At what biaxial strain in the (001) plane does the density of NiPd5Ge3 (Amm2) come to 10.387 g/cm³, within 0.008 g/cm³? Calculations with PBEsol in CP2K answer this. The available settings are limited to -2.4, -1.6, -0.8 and 0 %.

At −0.8 %, the first calculation yields 10.328 g/cm³. Our current value is too low, and stretching a crystal usually lowers its density. The search therefore moves to −2.4 %, which gives 10.436 g/cm³. Drawing a straight line through the last two results, we expect the target near −1.67 %. We take the closest available setting, −1.6 %, and get 10.383 g/cm³. The result is close enough to the target, so we are done after three runs.

For reference, here are all of these runs again, in the order they were carried out.

```
strain (%),density (g/cm³)
-0.8,10.328
-2.4,10.436
-1.6,10.383
```